This search looks for the biaxial strain in its plane that gives GaIn3Se3S (single layer) a maximum zone-centre phonon frequency without LO shift of 297.4 cm⁻¹, allowing 0.8 cm⁻¹. All runs are done in the unnamed code with PBEsol. The available settings are restricted to -1.5, -0.75, 0, +0.75 and +1.5 %.

A first calculation at -1.5 % gives 306.0 cm⁻¹. Because the starting setting lies at the edge of the range and its result is too high, the remaining settings all lie on one side. Of these, 0 % is run next and yields 297.9 cm⁻¹. This meets the target of 297.4 cm⁻¹: at 0 % the value is 297.9 cm⁻¹. The search took two runs.